This search looks for a crystal among 12 crystals of three elements whose electronic permittivity comes to 4.66, to within 0.20. Each is calculated in turn with PBEsol in VASP.

For each candidate, minimum direct gap is already known from earlier calculations:

```
candidate,minimum direct gap (eV)
TiSi2O6 (C222),4.262
HfGeO4 (P2_1/c),2.609
ZnBeS2 (I-42d),2.981
AlAsO4 (P3_221),4.021
SnTeO4 (Cmmm),1.743
RbNbO3 (Amm2),2.948
AlBiO3 (R-3c),2.657
HfTiO4 (Pmc2_1),3.069
MgHfN2 (I-42d),2.517
CsYF4 (R-3m),7.151
Ca3ZnO4 (Cmmm),2.960
KNaF2 (R-3m),6.058
```

For crystals of three elements, a larger minimum direct gap has mostly gone with a lower electronic permittivity in earlier results. That trend steers the selection. First candidate: Ca3ZnO4. Electronic permittivity: 4.25. This lies below the target. A crystal with a smaller minimum direct gap is tried next: HfGeO4, at 2.609 eV. The result is 4.74. The result is close enough to 4.66, so this crystal is the one. Search finished.